This part looks for the strain along [100] under uniaxial stress that gives Zn3HgSe2S2 (Cm) a transverse strain of 0.201 %, within 0.040 %. All runs use MACE-MPA-0 in MACE. Calculations are only available at the following settings: -1.5, -0.75, +0.75 and +1.5 %.

At +1.5 %, the first run gives −0.428 %. With the value too low at this point, the physics helps: a crystal that is stretched in one direction usually shrinks across it. Following that, the next setting is −0.75 %, which gave 0.220 %. That falls within the tolerance, which finishes the search after two runs.